Finding the biaxial strain in the (100) plane that gives CsAuBr2Cl (Cm) a chosen strain normal to the plane

We want the biaxial strain in the (100) plane at which CsAuBr2Cl (Cm) has a strain normal to the plane of −1.98 %. A deviation of up to 0.20 % is acceptable. The calculations use PBEsol in GPAW 26.7.0. Runs are available only at -2, -1, +1 and +2 %.

First run: at −1 %, the result is 1.03 %. At this point the value is too high. A known fact helps here: a crystal that is stretched in a plane usually gets thinner across it. It points the search toward +1 %. The value for +1 % is −0.98 %. Draw a straight line through the last two results. It meets the target near +2.0 %. We run the nearest setting, +2 %, and get −1.86 %. That result is close enough to the target of −1.98 %. The search stops here.